Al3InCd2O8 (Cm): tuning the minimum direct gap through the biaxial strain in the (001) plane

Calculations with PBEsol in VASP are used to find a biaxial strain in the (001) plane for Al3InCd2O8 (Cm). At that setting, the minimum direct gap should equal 0.944 eV within 0.020 eV. Calculations are available only at the following settings: 0, +1.5, +3 and +4.5 %.

The first run, at 0 %, gives 1.252 eV. The value from the first run is too high. That run used the outermost setting, so nothing lies further in that direction. We therefore turn to +3 %, and obtain 1.050 eV.

A straight line through the last two runs reaches the target at about +4.6 %. The nearest available setting is +4.5 %. It gives 0.952 eV. This lies within the tolerance of the target, so the search ends.